Looking for a mean nearest-neighbour distance of 2.39 Å within 0.03 Å among 10 crystals that contain scandium, calculating one candidate at a time with PET-OMAD-S in UPET. The mean atomic mass of each candidate is already known:

```
candidate          mean atomic mass (u)
Sc3Rh2Ru (P-3m1)                     74
ScGa3O6 (Cm)                         35
ScNbN2O (Cmmm)                       36
ScBN2 (R3m)                          21
ScHfN2 (P4/mmm)                      63
Sc4InN5 (I4/m)                       36
ScGaIn2N4 (R-3m)                     50
Sc2TiAgN4 (P-6m2)                    38
Sc3Au2Pt (P-3m1)                    121
ScAl2GaN4 (R-3m)                     28
```

For crystals that contain scandium, past results show mean atomic mass and mean nearest-neighbour distance mostly rising together: a higher mean atomic mass, a larger mean nearest-neighbour distance. That steers the search. Starting with ScGa3O6: 1.92 Å. Below target. Next is Sc3Rh2Ru, with a higher mean atomic mass (74 u). Result: 2.74 Å. Going by a linear estimate, the target sits at a mean atomic mass of about 57 u. We ran ScHfN2 (63 u), the closest left, and got 2.23 Å. After three runs, the search ends without a suitable crystal. By the guiding rule and what we've computed, its mean atomic mass should lie between 63 u and 74 u. No untried candidate does. The best we got was 2.23 Å, for ScHfN2.